The aim here is to find the biaxial strain in the (001) plane for which PdPt3Si3Ge (Pm) has a volume per atom of 15.2 Å³, within 0.1 Å³, using PET-MAD-S 1.6 calculations in UPET 0.3.1. Runs are limited to -0.8, 0, +0.8 and +1.6 %, and no intermediate settings are available.

At 0 %, the starting point, the result is 15.4 Å³. So far the value is too high. It is known that stretching a crystal usually gives it more volume. The search therefore moves to -0.8 %, which gives 15.2 Å³. The deviation from the target is now within the tolerance. In all, two runs were made.